For ZrNb3N4 (R-3m), we need the pressure at which its lattice parameter a comes to 3.1546 Å within 0.0010 Å. We find it with PBE runs in VASP. The available settings are 0, 2, 4 and 6 GPa, and runs are limited to these.

A first run at 0 GPa returns 3.1613 Å. The value so far is too high. Since pressure usually shortens the lattice parameters, the next run uses 4 GPa, which gives 3.1470 Å.

Next, a linear estimate: about 1.9 GPa. The nearest available setting is 2 GPa, and it gives 3.1540 Å. That is close enough to the target of 3.1546 Å, and the search stops here.